To find which of 11 crystals that contain molybdenum has a mean nearest-neighbour distance of 2.173 Å within 0.030 Å, I calculated the candidates one by one with PBEsol in Quantum ESPRESSO. The mean atomic mass of each candidate is already known and is listed in the following table.

```
candidate  structure  mean atomic mass (u)
AlCu2Mo        F-43m                 62.51
TiAlMoC        P-6m2                 45.70
NbMoN2        P4/mmm                 54.22
MoSiGe        P4/mmm                 65.55
W3Mo2           Fmmm                148.68
HfMo2N3        P-6m2                 68.74
WMoO6           Cmmm                 46.97
TaV4Mo         F-43m                 80.11
Ta3Mo2          Fmmm                146.95
NbVMoO8           Cm                 33.44
KMo3Te3       P6_3/m                101.39
```

In earlier results for crystals that contain molybdenum, the ones whose mean atomic mass is higher mostly have a mean nearest-neighbour distance that is larger. This trend, which I apply only within crystals that contain molybdenum, guided the choice.

Starting with TaV4Mo, I obtain 2.613 Å.

Since the result exceeds the target, the next candidate has a lower mean atomic mass. I took NbVMoO8 (33.44 u) and obtained 1.781 Å.

The last two results, joined by a straight line, point to a mean atomic mass of about 55.43 u. Among those left, NbMoN2 is closest, at 54.22 u. It yields 2.166 Å.

The search therefore ends here, with this crystal as the one sought.